**Lattice parameter a of Rh (fcc) as a function of pressure**

Calculations with GFN1-xTB in tblite are used to find the pressure at which Rh (fcc) attains a lattice parameter a of 3.816 Å, to within 0.003 Å. Runs can be carried out at 0, 2.5, 5, 7.5 and 10 GPa, and at no other setting.

Starting at 0 GPa, the calculation returns 3.846 Å. The value obtained so far is too high. Since pressure usually shortens the lattice parameters, the next run uses 5 GPa, which gives 3.815 Å. This satisfies the tolerance, which concludes the search.